The task is to find the biaxial strain in the (001) plane at which PbZrO3 (P4mm) has a minimum direct gap of 3.821 eV. A result within 0.010 eV counts. We use HSE06@PBE in GPAW. Before these calculations, each structure was relaxed with PBE. The answer must come from the settings we can actually run. Those are -2.25, -1.5, -0.75 and 0 %, and only those.

We start at -1.5 %. The result is 3.921 eV. That is too high. One run does not tell us which way to go. So we make a second run, at 0 %. It gives 3.735 eV. A linear estimate gives about -0.69 %. We pick -0.75 %, the closest available setting. The run gives 3.820 eV. This is within the tolerance, and the search ends. In total we made three runs.